For Sr2TiPbO6 (P4/mmm), the pressure is sought at which the volume per atom comes to 12.798 Å³, with a tolerance of 0.030 Å³. Each run uses PET-OMAD-S as implemented in UPET 0.3.1. The available runs are restricted to the settings 0, 2.5, 5 and 7.5 GPa.

The search starts at 0 GPa, where the result is 13.420 Å³. As the current value is too high and pressure lowers the volume per atom, the search moves to 2.5 GPa. The result there is 13.203 Å³. A straight line through the last two runs reaches the target at about 7.2 GPa. The nearest available setting is 7.5 GPa, which gives 12.818 Å³. This meets the target within the tolerance, and the search is concluded.